The biaxial strain in the (001) plane at which NaLiO (P4/nmm) attains a chosen volume per atom

We next determine the biaxial strain in the (001) plane that gives NaLiO (P4/nmm) a volume per atom of 9.992 Å³, within 0.010 Å³, through a series of PBEsol calculations in Quantum ESPRESSO 7.5. Runs are available at -2.4, -1.6, -0.8 and 0 % and at no other settings.

At -2.4 %, the starting point, the result is 9.794 Å³. The value so far is too low. Since stretching a crystal usually gives it more volume, the next run moved to -0.8 %, which gave 9.989 Å³. This is within the tolerance of the target value, so the search ends here after two runs.